This section determines the biaxial strain in the (001) plane at which BaCu2S2 (I4/mmm) attains a minimum direct gap of 1.07 eV, with a tolerance of 0.02 eV. All runs use HSEsol in VASP 6.6.1. The crystal structures had been relaxed beforehand with a different method, PBEsol. Calculations can be run only at the settings 0, +1, +2 and +3 %.

A first calculation at 0 % gives 1.26 eV. The opening run sat at one end of the range of settings. Its value is too high. This leaves only the settings on one side. The search continues with +2 %, which yields 1.06 eV. With this result the target is met within the tolerance. In total the search took two runs. An interpolation between the runs places the exact value of 1.07 eV near +1.90 %.